**Finding the pressure that gives Nb2VN3 (P-3m1) the right volume per atom**

To settle which pressure yields a volume per atom of 10.03 Å³ for Nb2VN3 (P-3m1), within 0.01 Å³, a series of PET-MAD-S 1.6 calculations was run in UPET 0.3.1. Runs are available at 0, 1.5, 3 and 6 GPa and at no other settings.

The first run, at 1.5 GPa, gives 10.01 Å³.

It is known that pressure lowers the volume per atom. Since the value found so far is too low, the search shifts accordingly to 0 GPa, where the result is 10.07 Å³. In the end no setting hits the mark. The neighbouring settings 0 GPa and 1.5 GPa give results that bracket the target of 10.03 Å³, yet neither falls within the tolerance. The closer of the two is 1.5 GPa, at 10.01 Å³, and a straight line between the two results would reach the target at roughly 1.0 GPa.